Starting from 13 crystals that contain osmium, candidates were calculated one by one with r2SCAN in VASP to find one with a density of 13.5 g/cm³, within 0.5 g/cm³. The table below gives the known mean atomic mass of each candidate.

| candidate | structure | mean atomic mass (u) |
|---|---|---|
| Ta2RuOs | Imm2 | 163.3 |
| LuOs2 | P6_3/mmc | 185.1 |
| Al4FeOs | Pmc2_1 | 59.0 |
| Os7Re | P-6m2 | 189.7 |
| YOs2 | P6_3/mmc | 156.5 |
| Os2As2O7 | Fd-3m | 58.4 |
| HfOs2 | P6_3/mmc | 186.3 |
| Al4RuOs | P2_1/c | 66.5 |
| Ca2OsH6 | Fm-3m | 30.7 |
| OsS2 | Pa-3 | 84.8 |
| OsSi | P2_13 | 109.2 |
| OsSb2 | Pnnm | 144.6 |
| OsP2 | Immm | 84.1 |

Candidates were chosen using a trend seen in earlier results for crystals that contain osmium, where a higher mean atomic mass mostly came with a higher density.

The search began with Os7Re, whose density came out as 22.3 g/cm³. Being too high, this pointed to a crystal with a lower mean atomic mass. The choice was OsP2, with 84.1 u, and it gave 9.2 g/cm³. A straight line through the last two results put the target at a mean atomic mass of about 118.8 u. Of the crystals left, OsSi came nearest (109.2 u), and it gave 13.4 g/cm³. This crystal met the target of 13.5 g/cm³ and was therefore the one sought.